Calculations with LDA, performed in Quantum ESPRESSO 7.5, are used to determine the thickness of a film with (100) faces at which the work function of Ru5Si3 (Pbam) equals 4.74 eV to within 0.01 eV. Within this study, a crystal can be evaluated at 5.2, 7.8, 10.4 and 13 Å only.

The first run, at 10.4 Å, gives 4.80 eV. The value is too high. Since one run alone does not indicate the direction, a further calculation is performed at 5.2 Å. It yields 4.67 eV. Since the target falls between the values obtained at 5.2 Å and 10.4 Å, an intermediate setting, 7.8 Å, is chosen next. This yields 4.74 eV. This value satisfies the tolerance, and the search therefore ends.